Setting biaxial strain in the (0001) plane so that Ga5As2P3 (R3m) has the wanted volume per atom

Target: a volume per atom of 21.70 Å³ for Ga5As2P3 (R3m), with a tolerance of 0.04 Å³. The setting to vary is the biaxial strain in the (0001) plane, and the calculations use PBE in Quantum ESPRESSO. The settings available for the runs are -2.25, -1.5, -0.75 and 0 %, and no others.

Run one is at 0 %. It gives 21.97 Å³. Because stretching a crystal usually gives it more volume and the current value is too high, the next setting to try is -1.5 %. This yields 21.46 Å³.

The linear estimate from the last two runs puts the target near -0.79 %. We run at -0.75 %, the closest setting available, and get 21.71 Å³. The result matches the target within the tolerance, so we stop here.